In this exercise, the density of states near the Fermi level of 9 crystals that contain tin is calculated candidate by candidate with r2SCAN+D3(BJ) in VASP 6.6.1, until one is found at 0.201 states/eV per atom within 0.010 states/eV per atom. The structures on which these results rest had been relaxed with PBE+D3(BJ) beforehand. For all candidates, the mean atomic mass is known in advance. The values are as follows.

```
candidate          mean atomic mass (u)
CuSnO2 (P4/nmm)                      54
In2CdSnO6 (P-6m2)                    56
Sn2TeSeS2 (P3m1)                     85
CuSn3O4 (P4mm)                       60
SnBi2P2I2 (R3m)                     122
HgSnSe3 (P3m1)                      111
SnSb2P2I2 (R3m)                      97
SnPbBi2 (R3m)                       186
ZnCuSn2O4 (P4mm)                     54
```

For crystals that contain tin, earlier results indicate that the density of states near the Fermi level is mostly higher where the mean atomic mass is higher. The choice of candidate is guided accordingly.

The search starts at In2CdSnO6, whose calculated density of states near the Fermi level is 0.097 states/eV per atom.

Too low a value calls for a higher mean atomic mass. The next candidate is Sn2TeSeS2, at 85 u, and it yields 0.215 states/eV per atom.

The value lies above the target, which points to a crystal with a lower mean atomic mass. For CuSn3O4, with 60 u, the result is 0.197 states/eV per atom.

The value is within the tolerance of the target, and this crystal is the one sought.